### Finding the biaxial strain in the (110) plane that gives InF3 (ReO3 type) a prescribed density

The density of InF3 (ReO3 type) is to be brought to 3.874 g/cm³, with a tolerance of 0.006 g/cm³, by varying the biaxial strain in the (110) plane. All values are obtained from PBE calculations in VASP 6.6.1. The settings at which a calculation may be performed are restricted to -3, -2, -1 and 0 %.

First, the calculation is carried out at -3 %. The result is 3.998 g/cm³. The next setting is fixed by the observation that stretching a crystal usually lowers its density. As the present value is too high, the run is made at -2 %. It gives 3.954 g/cm³. If the last two points are joined by a straight line, the target is met at roughly -0.2 %. At 0 %, the nearest setting that can be used, the result is 3.870 g/cm³. The target of 3.874 g/cm³ is thus met within the tolerance, and the search is complete after three runs.